Among 11 films that contain mercury, which one reaches an ionisation energy of 5.15 eV, within 0.04 eV? Candidates are calculated one by one with r2SCAN in VASP.

For each candidate, the mean nearest-neighbour distance is available from earlier calculations:

```
candidate	crystal structure	film	mean nearest-neighbour distance (Å)
GaHgSbTe(11-20)	R3m	11.1 Å	2.668
KHgSe(001)	C2/m	7.2 Å	2.940
Mg3HgSe2S2(11-20)	P3m1	4.1 Å	2.497
HgCdTe2(11-20)	P3m1	6.9 Å	2.787
Cd2HgTeS2(11-20)	P3m1	4.3 Å	2.525
CdHgS2(100)	Pca2_1	10.8 Å	2.479
HgTe(110)	–	7 Å, Te at the surface	2.807
Hg3TeSe2(110)	–	7 Å, Se at the surface	2.707
MgHg2S3(11-20)	P3m1	6.2 Å	2.449
MgHg2Te3(100)	I-4m2	6.9 Å	2.781
ZnCdHgTe3(11-20)	P3m1	4.5 Å	2.672
```

The choice is guided by a trend seen in earlier results for films that contain mercury: a larger mean nearest-neighbour distance mostly goes with a lower ionisation energy. For CdHgS2(100), the first candidate, the calculation gives 6.02 eV. To bring the value down, ZnCdHgTe3(11-20) is next, as its mean nearest-neighbour distance is larger (2.672 Å). The result is 5.52 eV. The last two results, joined by a straight line, reach the target at a mean nearest-neighbour distance of about 2.815 Å. So next is HgTe(110), with 2.807 Å, giving 5.16 eV. This crystal matches 5.15 eV within tolerance, which ends the search.